At which biaxial strain in the (001) plane does the volume per atom of ZnGeP2 (I-42d) reach 19.6 Å³, within 0.1 Å³? Calculations with r2SCAN in VASP answer this. Only the settings -3, -2, -1 and 0 % are available for the runs, so the answer has to be one of these.

A first run is made at 0 %, and it gives 19.9 Å³.

The value so far is too high. Since stretching a crystal usually gives it more volume, the next setting to try is −2 %, which gives 19.4 Å³.

A straight line through the last two runs reaches the target at about −1.2 %. The nearest available setting is −1 %, which gives 19.6 Å³.

No more runs are needed, since this result is within the tolerance of the target.